# Finding the pressure that gives Al2Mo (I4_1/amd) a chosen density

At what pressure does the density of Al2Mo (I4_1/amd) come to 5.504 g/cm³, within 0.010 g/cm³? Calculations with SevenNet-l3i5 in SevenNet answer this. The available settings are limited to 0, 2, 4 and 6 GPa.

Our first try is at 0 GPa, which gives 5.425 g/cm³.

Our current value is too low, and pressure raises the density. The search therefore moves to 4 GPa, which gives 5.579 g/cm³.

From a straight line through the previous two runs, the estimate is about 2.1 GPa. The next run is at 2 GPa, as near to it as we can get, giving 5.504 g/cm³.

That is within the tolerance, so the search ends here.